## Progress on adjusting pressure to bring the Fermi velocity of Ni2CuSn (F-43m) to a target value

We want to find the pressure at which the Fermi velocity of Ni2CuSn (F-43m) comes to 6.217 ×10⁵ m/s, to within 0.010 ×10⁵ m/s, using PBEsol+SOC calculations in GPAW 26.7.0. The crystal structures were relaxed beforehand with r2SCAN, a different method from the one used for these values. The calculations can be done at 0, 1.5, 3, 4.5 and 6 GPa and at no other settings.

A first run at 0 GPa yields 6.090 ×10⁵ m/s.

The first run already used the setting at the end of the range, and its value came out too low. Only settings on one side remain, so the next run used 3 GPa, which gave 6.211 ×10⁵ m/s. This result is inside the tolerance, so the search is complete.